Aim: find which of 9 crystals that contain nitrogen reaches an effective hole mass of 0.64 mₑ, give or take 0.04 mₑ. Method optB88-vdW, program SIESTA, one crystal at a time. I collect the minimum direct gap of each candidate from earlier calculations in the table below.

| candidate | minimum direct gap (eV) |
|---|---|
| AlIn3N4 (Cm) | 0.3 |
| Sr2SiGeN4 (I-4) | 3.4 |
| YGaN2 (R-3m) | 1.6 |
| Zn2AlPN4 (I-4) | 3.5 |
| Sc3AlN4 (Imm2) | 1.9 |
| Si3Ge3N8 (Pm) | 3.0 |
| ScGaN2 (R-3m) | 2.6 |
| YAlN2 (P3m1) | 2.6 |
| AlGa2N3 (P6_3mc) | 2.3 |

Earlier results for crystals that contain nitrogen show that those with a larger minimum direct gap mostly have a larger effective hole mass. I use this to choose the next candidate.

The first crystal I calculate is AlGa2N3, with an effective hole mass of 0.55 mₑ.

Since the value is too low, I pick ScGaN2, whose minimum direct gap is larger at 2.6 eV. Result: 0.62 mₑ.

This is the crystal I was looking for, and the search ends after two runs.